## Setting the lattice parameter c of ZrAlNi (P-62m) through the share of Zr replaced by Hf

At which share of Zr replaced by Hf does the lattice parameter c of ZrAlNi (P-62m) reach 3.430 Å, within 0.004 Å? Answered by PBEsol calculations in VASP 6.6.1. Choice of setting is restricted to 0, 33.3, 66.7 and 100 %.

Run 1, at 100 %, gives 3.405 Å.

With the first run at an end of the range and its value too low, only one direction is left. Running 33.3 % gives 3.458 Å.

A straight line through the last two runs reaches the target near 69 %. The nearest available setting is 66.7 %, which gives 3.428 Å.

This lies within tolerance. No further runs are needed.

Below is every run from this text, in run order.

```
share replaced (%)  c (Å)
100                 3.405
33.3                3.458
66.7                3.428
```